# Target lattice parameter c of Ba2TaBiO6 (R-3) and the corresponding pressure

Calculations with PET-MAD-S 1.6 in UPET were used to find the pressure at which Ba2TaBiO6 (R-3) attains a lattice parameter c of 14.460 Å, within 0.040 Å. The settings available for the runs are limited to 0, 5, 10, 15 and 20 GPa.

The first run, at 0 GPa, gave 14.671 Å. Because pressure usually shortens the lattice parameters, a value that is too high indicates on which side the next setting should lie. Accordingly, 5 GPa was tried, with a result of 14.447 Å. This result is within the tolerance, so the search was concluded. By interpolation between the runs, a value of exactly 14.460 Å would be reached at about 4.71 GPa.